Identifying, among crystals that contain zirconium, a crystal with a given shear modulus

Among 9 crystals that contain zirconium, a crystal with a shear modulus of 26.9 GPa, within 2.0 GPa, was sought by calculating the shear modulus of one candidate after another with PET-OMat-S in UPET.

The formation energy of each candidate is known from earlier calculations and is listed in the following table.

```
candidate	structure	formation energy (eV/atom)
ZrHf3Si4Ge4	C222	-0.4699
ZrInCuBi	P4/nmm	-0.1107
ZrCr2N3	I4/mmm	-0.8458
ZrVCo6Ge5	P-6m2	-0.2973
ZrHfSi3	Cc	-0.5736
Zr7V	P-6m2	0.1069
CaZrMn4Si4	C2/m	-0.5267
ZrNiSi2	Pmn2_1	-0.6252
Zr2NbC	P6_3/mmc	-0.3510
```

In earlier results for crystals that contain zirconium, the shear modulus mostly falls as the formation energy rises, and this relation guided which candidate came next.

The initial candidate, CaZrMn4Si4, has a calculated shear modulus of 69.8 GPa. This is too high, so a crystal with a higher formation energy is taken next: ZrInCuBi, with a formation energy of −0.1107 eV/atom. It gives 28.0 GPa. Its result meets the target of 26.9 GPa within the tolerance, which identifies it as the crystal sought.